Which of these 9 crystals of space group Fddd has a maximum zone-centre phonon frequency without LO shift of 276 cm⁻¹, give or take 9 cm⁻¹? One candidate at a time, PET-OMAD-S calculations in UPET answer that.

Each candidate's mean atomic mass is already available and listed here.

```
candidate  mean atomic mass (u)
Ga2Ru                     80.17
Al2Ru                     51.68
AgAuTe                   144.15
TiSi2                     34.68
AgAuSe                   127.94
In2Ru                    110.24
Na2Pd3Se4                 75.68
ZrAl2                     48.40
RuB2                      40.90
```

Among crystals of space group Fddd, a higher mean atomic mass mostly goes with a lower maximum zone-centre phonon frequency without LO shift, at least in earlier results. That is a useful guide here. A first run on In2Ru yields 223 cm⁻¹. With the last result too low, Ga2Ru follows (mean atomic mass 80.17 u, which is lower), and it gives 280 cm⁻¹. Close enough: this is the crystal that was wanted.